At which share of S replaced by Te does the density of PbS (rock salt) reach 7.540 g/cm³, within 0.030 g/cm³? This is answered with r2SCAN calculations in VASP 6.6.1. The available settings are 0, 25, 50, 75 and 100 %. Runs at other values are not possible.

At 0 % the result is 7.455 g/cm³.

Next run: 50 %, which gives 7.653 g/cm³. It was chosen because the first run used a setting at one end of the range and gave too low a value, so all remaining candidates lie on one side.

A linear estimate through the two latest runs points to about 21 %. Taking the nearest setting, 25 %, we obtain 7.534 g/cm³.

This is within the tolerance, so the search stops here.

For reference, here are the runs described above, listed in the order they were done.

```
share replaced (%)	density (g/cm³)
0	7.455
50	7.653
25	7.534
```